Which of 10 crystals of space group P-43m has a mean nearest-neighbour distance of 2.404 Å, within 0.020 Å? To find out, we calculate the mean nearest-neighbour distance with SevenNet-0 in SevenNet 0.13.0, one candidate at a time.

The table below gives the mean atomic mass, which is known for all candidates:

```json
[
  {"candidate": "Zn4SO3", "mean atomic mass (u)": 43},
  {"candidate": "Si4GeC3", "mean atomic mass (u)": 28},
  {"candidate": "V4Fe4Bi3Sb", "mean atomic mass (u)": 98},
  {"candidate": "Al3InP4", "mean atomic mass (u)": 40},
  {"candidate": "Zn3CdO4", "mean atomic mass (u)": 47},
  {"candidate": "Zn3CdSe4", "mean atomic mass (u)": 78},
  {"candidate": "Y4ZnP4O", "mean atomic mass (u)": 56},
  {"candidate": "Zn3CdS4", "mean atomic mass (u)": 55},
  {"candidate": "Y3ZnTlP4", "mean atomic mass (u)": 73},
  {"candidate": "Zn3CdTe4", "mean atomic mass (u)": 102}
]
```

Previous results give us a rule of thumb for crystals of space group P-43m. When their mean atomic mass is higher, their mean nearest-neighbour distance is mostly larger too, and this guides the choice.

Zn3CdO4 goes first, and its mean nearest-neighbour distance comes out at 2.042 Å. That is too low, so the next pick has a higher mean atomic mass: Zn3CdSe4, at 78 u. It gives 2.520 Å. The linear estimate from the last two results is a mean atomic mass of about 70 u. That makes Y3ZnTlP4, with 73 u, the nearest remaining match, and it gives 2.644 Å. Contrary to the rule of thumb, Y3ZnTlP4 takes us further from the target. The mean atomic mass is clearly not the whole story, but the search continues. Since the value exceeds the target, the next candidate was chosen with a lower mean atomic mass. This is Zn3CdS4, at 55 u, and the result was 2.396 Å. This is the crystal we were looking for.